**Which of the crystals that contain nitrogen has the wanted elastic constant C12**

The question is which of 11 crystals that contain nitrogen has an elastic constant C12 of 141.22 GPa, within 7.00 GPa. I calculated the elastic constant C12 with PBEsol in the unnamed plane-wave code, one candidate at a time. For each candidate, the volume per atom is already available from earlier calculations:

| candidate | structure | volume per atom (Å³) |
|---|---|---|
| ScAlInN3 | P-3m1 | 10.684 |
| Y4HfN5 | I4/m | 13.574 |
| Ti3VCN3 | P4mm | 9.214 |
| Nb2MoCN2 | I4/mmm | 10.455 |
| TiNbMo2N4 | P3m1 | 9.920 |
| ZrTi2TaN4 | P4mm | 10.291 |
| Al4GaN5 | I-4 | 10.656 |
| ScIn3N4 | P3m1 | 15.115 |
| Y2ScInN4 | R3m | 13.058 |
| Hf2TiCN2 | P-3m1 | 11.015 |
| Sc2GaN3 | P4/mmm | 10.669 |

Earlier results for crystals that contain nitrogen show that a larger volume per atom mostly goes with a lower elastic constant C12, so that's a useful guide for picking the next candidate.

The first calculation is for Nb2MoCN2. It gives 311.61 GPa. Too high. Moving to a larger volume per atom, the next candidate is ScIn3N4 (15.115 Å³), which gives 114.70 GPa. Since the result is below the target, I picked a crystal with a smaller volume per atom, Y4HfN5 with 13.574 Å³, and got 95.64 GPa. Y4HfN5 went in the opposite direction to what the volume per atom suggested, so the volume per atom is only a rough guide. Since the result is below the target, I picked a crystal with a smaller volume per atom, Y2ScInN4 with 13.058 Å³, and got 108.29 GPa. Going by a straight line through the last two results, the target sits at roughly 11.715 Å³ in volume per atom. Next is Hf2TiCN2 (11.015 Å³), the closest match left, at 141.21 GPa. This crystal fits 141.22 GPa, which means the search is over after five runs.